At which biaxial strain in the (0001) plane does the minimum direct gap of Zn4S3O (P3m1) come to 0.74 eV, to within 0.02 eV? Calculations with PBE+D3(BJ) in SIESTA are used to find out. Calculations are available only at the following settings: -2, -1, 0, +1 and +2 %.

A first calculation at 0 % yields 0.95 eV. Too high. With a single point the direction is undetermined, so +2 % is tried next and gives 1.14 eV. The linear estimate is -2.2 %. The next run is therefore at -2 %, and it gives 0.73 eV. The deviation from the target is within the tolerance, which ends the search.